Calculations with PET-OMat-S in UPET were used to find which of 11 crystals of the Cu3Au type that contain cobalt has an elastic constant C44 of 169 GPa, within 5 GPa. We calculated one candidate at a time.

The following table reports, for each candidate, the formation energy obtained in earlier calculations.

\begin{tabular}{lr}
\hline
candidate & formation energy (eV/atom) \\
\hline
FeCo3 & 0.009 \\
Co3Pt & -0.058 \\
Co3Ni & 0.002 \\
CoAg3 & 0.346 \\
Co3Pd & 0.063 \\
CoPt3 & -0.069 \\
TaCo3 & -0.242 \\
CoCu3 & 0.177 \\
Co3Mo & -0.007 \\
Co3Rh & 0.052 \\
CoAu3 & 0.206 \\
\hline
\end{tabular}

For crystals of the Cu3Au type that contain cobalt, earlier results indicate that the elastic constant C44 is mostly lower where the formation energy is higher. The choice of candidates follows this trend.

1. For the first candidate, Co3Pt, the elastic constant C44 came out as 140 GPa.
2. Since the value was below the target, we chose a crystal with a lower formation energy. The choice was TaCo3, at -0.242 eV/atom, which gave 166 GPa.

It is therefore the crystal that was looked for. The search required two runs.